This report follows a search among 12 films with (10-10) faces. The target is an electron affinity of 4.5 eV within 0.1 eV, and we calculate each candidate with r2SCAN in GPAW 26.7.0. These calculations start from structures that we relax beforehand with PBEsol. For each candidate, the band gap is already known from earlier calculations:

| candidate | crystal structure | film | band gap (eV) |
|---|---|---|---|
| Sn(10-10) | P6_3/mmc | 8.0 Å, H-capped | 0.9 |
| ZnTe(10-10) | – | 7 Å, Te at the surface | 2.3 |
| BP(10-10) | wurtzite | 13.8 Å | 0.6 |
| Zn2TeSe(10-10) | – | 7 Å, Se at the surface | 2.4 |
| GaN(10-10) | wurtzite | 5.5 Å | 2.4 |
| AlP(10-10) | wurtzite | 16.7 Å | 2.2 |
| Li3N(10-10) | P6/mmm | 12.5 Å | 1.2 |
| Sr2MgH5I(10-10) | – | 9 Å, I at the surface | 2.6 |
| ZnS(10-10) | wurtzite | 13.1 Å | 2.8 |
| SiC(10-10) | P6_3mc | 10.7 Å, H-capped | 3.0 |
| Li2HfF6(10-10) | P-31m | 17.2 Å | 8.4 |
| Cd3TeSe2(10-10) | – | 11 Å, Te at the surface | 1.1 |

Among films with (10-10) faces, a larger band gap mostly goes with a smaller electron affinity, according to earlier results. The search uses this to pick candidates.

1. The first candidate is Sr2MgH5I(10-10), and its electron affinity comes out at 2.9 eV.
2. The last value lies below the target, so the next candidate needs a smaller band gap. We choose BP(10-10) (0.6 eV), which gives 4.4 eV.

With this result the crystal matches 4.5 eV, and the search stops after two runs.